# Setting the volume per atom of AlH3 (Pnnm): a search over strain along [100] under uniaxial stress

AlH3 (Pnnm): the strain along [100] under uniaxial stress is sought at which the volume per atom equals 9.94 Å³ within 0.01 Å³. Runs use RPBE in GPAW. Runs are available only at -1, 0, +1 and +2 %.

First run, at 0 %: 10.00 Å³. The last result was too high. Given that stretching a crystal usually gives it more volume, −1 % is chosen next. It yields 9.94 Å³. This meets the target of 9.94 Å³ within tolerance, so no further runs are needed.